# Ba2SrTi3O9 (Amm2): determination of the strain along [100] under uniaxial stress required for a specified band gap

This memo sets out a search for the strain along [100] under uniaxial stress giving Ba2SrTi3O9 (Amm2) a band gap of 2.13 eV within 0.01 eV, using PBE calculations in CP2K 2026.2. Before these calculations, all structures had been relaxed using r2SCAN. Calculations can only be run at the following settings: -2.25, -1.5, -0.75 and 0 %.

We began at 0 %, which gives 2.05 eV. The first result, taken at the end of the range, falls short of the target. That leaves settings on one side only, and −0.75 % is tried next, giving 2.08 eV. Drawing a straight line through the two most recent results puts the target near −2.00 %. At −2.25 %, the closest available setting, the result is 2.18 eV. On a linear estimate the target lies at roughly −1.50 %, so the next run was at −1.5 %. It gives 2.13 eV. The result is within tolerance of the target of 2.13 eV, and the search closes here.